### Solution: choosing one of the crystals of the NiAs type by its Fermi velocity

The task is to pick from 12 crystals of the NiAs type one whose Fermi velocity is 6.41 ×10⁵ m/s, to within 0.30 ×10⁵ m/s. I run r2SCAN calculations in VASP for one candidate after another. Before these calculations, I relaxed the crystal structures with PBEsol. I use the known mean atomic mass of the candidates, given in the following table.

```
candidate,mean atomic mass (u)
VN,32.47
IrSn,155.47
CrN,33.00
CuIr,127.88
SnSe,98.84
TiCu,55.71
ZrSi,59.65
PdSb,114.09
PtSn,156.90
CuSn,91.13
CrSb,86.88
MnSi,41.51
```

Among crystals of the NiAs type, a higher mean atomic mass has mostly gone with a higher Fermi velocity in earlier results, and this guides my choice. My first choice is PdSb, which gives 8.70 ×10⁵ m/s. The value is too high, so the next candidate is CrSb, with a lower mean atomic mass of 86.88 u. It yields 5.41 ×10⁵ m/s. A straight line through the last two results puts the target at a mean atomic mass of about 95.15 u. Of the crystals left, SnSe comes nearest (98.84 u), and it gives 6.40 ×10⁵ m/s. The result is within the tolerance, so this is the crystal I wanted.